We look for the strain along [001] under uniaxial stress that brings the mean nearest-neighbour distance of Ge3SnO8 (Cmmm) to 1.893 Å, with a tolerance of 0.002 Å. Each run uses PBE in GPAW 26.7.0. For this task, you pick your runs from -4.5, -3, -1.5 and 0 % and from nothing else.

A first calculation at 0 % gives 1.928 Å. The current value is too high. From physics we know that stretching a crystal usually moves its atoms apart, so −1.5 % is the sensible next choice. It yields 1.916 Å.

From a linear estimate, the target lies at about −4.4 %. You run the nearest setting, −4.5 %, which gives 1.893 Å. With this result the search is complete.